## Finding the share of Y replaced by Lu at which YBiO3 (P3m1) reaches a target lattice parameter a

We want the share of Y replaced by Lu at which YBiO3 (P3m1) has a lattice parameter a of 3.733 Å, give or take 0.004 Å. To find it we run PBE calculations with VASP 6.6.1. Now, runs can be done at 0, 33.3, 66.7 and 100 %, but not at any other setting.

Beginning at 33.3 %, the result is 3.746 Å. Too high, but one run alone doesn't show the direction, so we try 100 % next and get 3.703 Å. A straight line through the last two runs reaches the target at about 53 %. The nearest setting we can use is 66.7 %, and it gives 3.725 Å. So 33.3 % and 66.7 % sit next to each other in the list of settings, and the target, 3.733 Å, falls between their results, yet neither is close enough. The best we can do is 66.7 %, which gives 3.725 Å. Drawing a straight line between the two results, the target would be reached at about 54 %.